Which of 9 crystals of space group P-4m2 that contain nitrogen has a volume per atom of 22.26 Å³, within 0.40 Å³, is settled here by calculating the candidates one after another with LDA in CP2K. Already known for all candidates, the mean atomic mass is collected in the table below.

```
candidate,mean atomic mass (u)
AlGa2AsN4,37
KNaZrN2,36
KYMgN2,36
In4Sb3N,105
RbYCdN2,63
GaSbN2,55
NaYCdN2,50
KYCdN2,54
CsYCdN2,72
```

The choice of the next candidate draws on earlier results for crystals of space group P-4m2 that contain nitrogen: there, a higher mean atomic mass mostly accompanies a larger volume per atom. The first candidate is CsYCdN2, with a volume per atom of 23.28 Å³. With the value too high, RbYCdN2 follows, having a lower mean atomic mass of 63 u. It gives 22.15 Å³. The tolerance is satisfied, which identifies this crystal as the one the search was looking for.